Using PET-OMat-S in UPET 0.3.1, I calculated the Young's modulus for one candidate at a time, to find which of 12 crystals of space group Pm that contain tin reaches 62.61 GPa within 5.00 GPa. Earlier calculations provide the mean nearest-neighbour distance for all of the candidates, which I list here.

```
candidate,mean nearest-neighbour distance (Å)
V3Co3Si2GeSn,2.35
SiGeSn3,2.63
ZrSi2GeSn2N8,1.86
InCuAg4Sn2,2.82
NiCu2Ag3Sn2,2.73
Si5SnN8,1.76
Zn3Pd3GeSn,2.71
CuAg3Pd2Sn2,2.81
GeSn3C2,2.28
GeSn2C,2.24
NiAg5Sn2,2.83
Si7Ge8Sn,2.43
```

Earlier results for crystals of space group Pm that contain tin show that those with a larger mean nearest-neighbour distance mostly have a lower Young's modulus. I used this to guide the choice of candidates.

For V3Co3Si2GeSn, the first candidate, the result was 153.46 GPa. Since this exceeds the target, I turned to a crystal with a larger mean nearest-neighbour distance, namely NiAg5Sn2 (2.83 Å), and obtained 38.19 GPa. On a straight line through the two latest results, the target corresponds to a mean nearest-neighbour distance of about 2.73 Å. Among the remaining crystals, NiCu2Ag3Sn2 is closest at 2.73 Å. It gave 65.47 GPa. This is the crystal sought. The search took three runs in total.